Calculations with PET-OMat-S in UPET are used to find, among 9 crystals of space group Pm, a crystal whose shear modulus equals 98.7 GPa to within 2.0 GPa. Only one candidate is calculated at a time. For each candidate, the volume per atom has been obtained in earlier calculations. These values are collected in the table below.

<table>
<tr><th>candidate</th><th>volume per atom (Å³)</th></tr>
<tr><td>ZrTi3Si2Ge2</td><td>16.332</td></tr>
<tr><td>Si2Ge5C5</td><td>13.425</td></tr>
<tr><td>Zr3CoNi4Si4</td><td>14.085</td></tr>
<tr><td>Ta3VB4</td><td>10.877</td></tr>
<tr><td>Ni2PtIrSi4</td><td>13.530</td></tr>
<tr><td>Zr2TiNiSi4</td><td>15.621</td></tr>
<tr><td>HfNi3Si3Ge</td><td>13.779</td></tr>
<tr><td>ZrPt7Si5Ge3</td><td>16.454</td></tr>
<tr><td>GaIn7Sb2As6</td><td>30.511</td></tr>
</table>

Candidates were chosen with reference to earlier results for crystals of space group Pm, which show that a larger volume per atom mostly goes with a lower shear modulus.

1. For Ni2PtIrSi4, the first candidate, the shear modulus is calculated to be 83.9 GPa.
2. This result is too low, so a crystal with a smaller volume per atom is taken next: Ta3VB4, with a volume per atom of 10.877 Å³. It gives 210.2 GPa.
3. A straight line through the last two results places the target at a volume per atom of about 13.219 Å³. Of the remaining candidates, Si2Ge5C5 (13.425 Å³) comes closest and gives 99.5 GPa.

This is within the tolerance of the target, 98.7 GPa, and this crystal is therefore identified as the one sought. The search ended after three runs.